The pressure is sought at which the volume per atom of LuNbO4 (P-4m2) comes to 10.315 Å³, to within 0.050 Å³. Runs use WC with Quantum ESPRESSO. Calculations are available only at 0, 5, 10 and 20 GPa.

The first run, at 0 GPa, gives 10.824 Å³. The current result is too high, and pressure lowers the volume per atom. The search therefore moves to 5 GPa. This gives 10.552 Å³. The last two results, joined by a straight line, point to about 9.4 GPa. At 10 GPa, the nearest setting, the result is 10.316 Å³. This is within the tolerance of the target, and the search ends after three runs.